# Si7GeC8 (P3m1): finding the right strain along [0001] under uniaxial stress for a target volume per atom

At which strain along [0001] under uniaxial stress does the volume per atom of Si7GeC8 (P3m1) come to 10.409 Å³, give or take 0.010 Å³? We answer this with PET-OMAD-S runs in UPET 0.3.1. The available settings are limited to -1.5, -0.75, 0, +0.75 and +1.5 %, and the answer must be sought among these.

First run at 0 %: 10.539 Å³. The value so far is too high. Since stretching a crystal usually gives it more volume, the next run uses -0.75 %, which gives 10.476 Å³. Drawing a straight line through the last two points puts the target near -1.55 %. So next is -1.5 %: 10.415 Å³. That matches 10.409 Å³ within the tolerance. Search finished.